Among 8 crystals of three elements, the one with a maximum zone-centre phonon frequency without LO shift of 445.00 cm⁻¹, within 30.00 cm⁻¹, is sought. The maximum zone-centre phonon frequency without LO shift is calculated for one candidate at a time, with PBEsol in Quantum ESPRESSO. Earlier calculations give the following values of volume per atom for the candidates.

```
candidate  structure  volume per atom (Å³)
Ge2SiN4        I-42d                10.716
AlSbP2          P3m1                25.220
B4PN3             Pm                 7.264
LiSbSe2         R-3m                22.377
Ga3SbAs2       I-4m2                24.569
Zr3Si3N8          R3                11.649
LiAl2Cu      Heusler                13.321
LaAlPb        I4_1md                27.175
```

For crystals of three elements, earlier results indicate that a larger volume per atom mostly goes with a lower maximum zone-centre phonon frequency without LO shift. The candidates are chosen with this in mind.

For LaAlPb, taken first, a maximum zone-centre phonon frequency without LO shift of 314.56 cm⁻¹ is found. This is too low. So a crystal with a smaller volume per atom is taken next: Ga3SbAs2, with 24.569 Å³. It gives 249.64 cm⁻¹. For Ga3SbAs2, the value moved the wrong way. The volume per atom is therefore not the only factor. The search goes on. A crystal with a smaller volume per atom was required, since the result was too low. For LiSbSe2, with 22.377 Å³, the calculation yielded 245.56 cm⁻¹. Against the rule of thumb, LiSbSe2 led away from the target. Clearly, the volume per atom does not decide everything. Further candidates are tried. Since the value is too low, the search turns to a smaller volume per atom, choosing LiAl2Cu (13.321 Å³). It gives 431.93 cm⁻¹. This is the crystal that was looked for, and the search ends.